## Si6Ge7Sn (C2): in-plane stress against biaxial strain in the (100) plane

At which biaxial strain in the (100) plane does the in-plane stress of Si6Ge7Sn (C2) reach 1.259 GPa, within 0.100 GPa? Calculations with PET-OMAD-S in UPET answer this. Runs are possible only at -1, -0.5, +0.5 and +1 %.

The first run, at -1 %, gives -1.269 GPa. The current value is too low. The next setting follows from physics, because more stretching needs more tensile stress. We choose -0.5 %. It yields -0.632 GPa. A straight line through the two latest points suggests +0.98 %. Running at +1 %, as close as the settings allow, gives 1.191 GPa. That is within the tolerance. The search ends at +1 %, with 1.191 GPa, after three runs.